Among 12 films with (100) faces, the one with a band gap of 0.785 eV, within 0.100 eV, is sought. Candidates are calculated one after another with PBE, using VASP 6.6.1. Values of mean nearest-neighbour distance from earlier calculations are available for all candidates and are given below.

| candidate | crystal structure | film | mean nearest-neighbour distance (Å) |
|---|---|---|---|
| In2SeS(100) | Pmn2_1 | 4.1 Å | 2.5531 |
| Zr2Al3Ag3(100) | – | 8 Å, Ag at the surface | 2.8117 |
| MgSnO2(100) | P4/nmm | 9.3 Å | 2.0587 |
| AlInSbN3(100) | – | 10 Å, Sb at the surface | 1.9841 |
| In4SeS5(100) | C2 | 9.7 Å | 2.5617 |
| In2SnBi3(100) | – | 9 Å, In at the surface | 3.1564 |
| LaLuO3(100) | Pnma | 6.0 Å | 2.1566 |
| CoNiSi(100) | Pmn2_1 | 3.7 Å | 2.3402 |
| TiO2(100) | Pbcn | 6.9 Å | 1.8470 |
| Ga5Sb2As3(100) | C2 | 4.7 Å | 2.5863 |
| NaTaO3(100) | Cmcm | 7.2 Å | 1.9796 |
| TaNi3(100) | Pmmn | 4.2 Å | 2.4548 |

Among films with (100) faces, earlier calculations indicate that those with a larger mean nearest-neighbour distance generally have a smaller band gap, and the selection was made on this basis.

The search begins with Zr2Al3Ag3(100), which gives 0.000 eV. The value falls short of the target. The next candidate therefore has a smaller mean nearest-neighbour distance: In4SeS5(100), at 2.5617 Å, which gives 0.825 eV. Its value lies within the tolerance, and it is thus the crystal sought.